Among 14 crystals that contain selenium, I looked for one with an effective hole mass of 0.45 mₑ, give or take 0.02 mₑ. Each candidate was calculated separately with TPSS in VASP 6.6.1. Before these calculations, the structures had been relaxed with PBEsol, which is another method. For each candidate, the minimum direct gap is already available from earlier calculations:

```
candidate     structure  minimum direct gap (eV)
Mg3Cd2Te2Se3        R3m                    0.779
Cd3SeS2              Cm                    1.136
HgPbSeS            P3m1                    0.634
Mg3Hg2SeS4          R3m                    0.405
Mg4Te3Se            R3m                    2.244
LiSbSe2            P3m1                    0.458
MgZn2Se3          I-4m2                    1.904
Cd5Te4Se            R3m                    0.643
ZnCdSe2            P3m1                    0.977
BePbSeS            P3m1                    0.749
Pb4Te3Se            R3m                    1.015
Cd4Te3Se            R3m                    0.601
Zn4Te3Se            R3m                    0.892
La2SeO2           P-3m1                    2.700
```

The earlier results for crystals that contain selenium point to a trend: a larger minimum direct gap mostly goes along with a larger effective hole mass. That's what guides the choice here.

The first calculation is for Mg3Hg2SeS4. It gives 0.25 mₑ. That's below the target. Next is Pb4Te3Se, whose minimum direct gap is larger at 1.015 eV, and it gives 0.46 mₑ. This crystal fits 0.45 mₑ, which means the search is over after two runs.